The aim here is to find the biaxial strain in the (001) plane for which TiMoSi2 (Pmm2) has a Fermi velocity of 5.221 ×10⁵ m/s, within 0.010 ×10⁵ m/s, using LDA calculations in VASP. Runs are limited to -1.5, -0.75, 0, +0.75 and +1.5 %, and no intermediate settings are available.

We begin at 0 %, which gives 5.183 ×10⁵ m/s.

Because this is below the target and one run cannot show the trend, a second run at +0.75 % is needed. It yields 5.246 ×10⁵ m/s. Between the neighbouring settings 0 % and +0.75 % the result passes the target of 5.221 ×10⁵ m/s, but neither of them falls within the tolerance. Of the two, +0.75 % comes closest, with 5.246 ×10⁵ m/s. Interpolating linearly, the target would be reached at about +0.45 %.